We want to find, among 15 crystals that contain indium, one whose maximum zone-centre phonon frequency without LO shift is 206.8 cm⁻¹ to within 20.0 cm⁻¹. Each candidate is calculated in turn with PET-MAD-S 1.6 in UPET 0.3.1. The mean atomic mass is already known for every candidate and is listed below.

| candidate | structure | mean atomic mass (u) |
|---|---|---|
| LiIn2Cd | F-43m | 87 |
| InN | zinc blende | 64 |
| Sc3In2N5 | I4/mmm | 43 |
| GaIn2Sb2As | Pm | 103 |
| SrIn2P2 | P6_3/mmc | 76 |
| Ga2In2Bi3P | Pmm2 | 128 |
| Al2GaIn2N5 | R3m | 42 |
| InAuN2 | R-3m | 85 |
| In2AsP | I-42d | 84 |
| Sc2InN3 | P-3m1 | 41 |
| In5Sb3P2 | R3m | 100 |
| GaInP2 | P3m1 | 62 |
| YSc2InN4 | I4/mmm | 44 |
| InCu2Au2Sn | I4mm | 126 |
| In2SeS2 | Cc | 75 |

Since earlier results for crystals that contain indium show that those with a higher mean atomic mass mostly have a lower maximum zone-centre phonon frequency without LO shift, we let the mean atomic mass guide which candidate comes next.

For Sc3In2N5, the first candidate, the calculation yields 630.6 cm⁻¹. That is too high, so a crystal with a higher mean atomic mass is next: GaIn2Sb2As, whose mean atomic mass is 103 u. It gives 218.6 cm⁻¹. This is the crystal we were looking for, so the search ends here, after two runs.